For Ba2H3Se6N (P-62m), which share of Ba replaced by Sr brings the volume per atom to 23.08 Å³, within 0.10 Å³? Each trial is a PBE calculation in the unnamed plane-wave code. The available settings are 0, 25, 50, 75 and 100 %. There are no runs at any other setting.

First run, at 50 %: 23.80 Å³.
That is too high, and one run does not tell us which way to go. So a second run at 75 %: it gives 23.10 Å³.
That is within the tolerance, so the search stops here.